The aim is to find the share of Mg replaced by Cd at which MgZnSeS (P3m1) has a volume per atom of 23.231 Å³, to within 0.070 Å³. Calculations were performed with PET-OMAD-S using UPET. Calculations are available only at the following settings: 0, 33.3, 66.7 and 100 %.

A first calculation at 66.7 % gives 23.096 Å³. The value is too low, and a single point does not indicate the direction of change. A second run at 0 % gives 22.452 Å³. The last step went the wrong way. A run on the other side, at 100 %, gives 23.469 Å³. Between the adjacent settings 66.7 % and 100 % the result passes 23.231 Å³, but neither setting gives a value within the tolerance. The best available is 66.7 %, which gives 23.096 Å³. Interpolating linearly between the two suggests that the target would be reached near 79 %.